Biaxial strain in the (0001) plane required for a target density in In2Se3 (R-3m)

Search over biaxial strain in the (0001) plane for In2Se3 (R-3m). Goal: density 6.134 g/cm³ ± 0.010 g/cm³. Each run uses PBE+D3(BJ) in VASP 6.6.1. The available settings are limited to -1.5, 0, +1.5 and +3 %.

At 0 % the result is 6.210 g/cm³.

The last result was too high. Given that stretching a crystal usually lowers its density, +3 % is chosen next. It yields 6.052 g/cm³.

By a linear estimate the target lies at about +1.4 %. The next run is at the nearest available setting, +1.5 %: 6.127 g/cm³.

The target is 6.134 g/cm³, and this result is within tolerance. The search ends after three runs.